Runs with PBEsol in Quantum ESPRESSO 7.5 were used to locate the pressure at which the volume per atom of ScAlO3 (R32) equals 9.960 Å³ to within 0.020 Å³. Runs are restricted to the following settings: 0, 2, 4 and 8 GPa.

At 0 GPa, the first calculation gives 10.043 Å³. So far the value is too high. The next setting follows from the fact that pressure lowers the volume per atom, which points to 2 GPa. Its result is 9.952 Å³. That meets the target within the tolerance, and the search ends there.